### Screening of crystals that contain aluminium by transverse speed of sound

A search was made among 13 crystals that contain aluminium for a transverse speed of sound of 2.862 km/s, within 0.100 km/s, with each candidate calculated in turn using PBEsol in VASP.

Values of the mean nearest-neighbour distance for each candidate were available from earlier calculations and are listed in the following table.

```
candidate   structure  mean nearest-neighbour distance (Å)
AlFeMo           I4mm                               2.4825
Sc4AlN5          I4/m                               2.1551
TiAlCuW         F-43m                               2.6571
Ta3AlC          Pm-3m                               2.3028
Al3NiCuRu        P3m1                               2.5094
AlGa2AsP2        Imm2                               2.3712
AlTlAsP          P3m1                               2.4489
AlGaF6            R-3                               1.8231
Y2AlInN4          R3m                               2.2818
Al2GaBi3         Imm2                               2.7429
Ca2TaAlO6      P4/mmm                               2.0338
AlCuPt2          P3m1                               2.5579
Al5Sb2As2P         Cm                               2.4691
```

In earlier results for crystals that contain aluminium, crystals whose mean nearest-neighbour distance was larger mostly had a lower transverse speed of sound. Candidates were chosen with this in mind.

Starting with TiAlCuW, the calculation gave 2.128 km/s. To raise the result, a candidate with a smaller mean nearest-neighbour distance was selected, namely Al3NiCuRu (2.5094 Å). It gave 2.819 km/s. The value agreed with the target of 2.862 km/s, so this crystal was taken as the one sought.